Which biaxial strain in the (001) plane gives TiTaAl6 (C2/m) the wanted in-plane stress

I looked for the biaxial strain in the (001) plane that brings the in-plane stress of TiTaAl6 (C2/m) to -5.6 GPa, within 0.5 GPa, using PBEsol in VASP and trying one setting after another. Runs are possible only at -2, -1, +1 and +2 %, so that is the set of settings to choose from.

To begin with I tried +1 %, which gave 2.5 GPa.

Since the value was too high and more stretching needs more tensile stress, the sensible next step was -2 %. It gave -5.6 GPa.

Since this lies within the tolerance, the search was complete after two runs.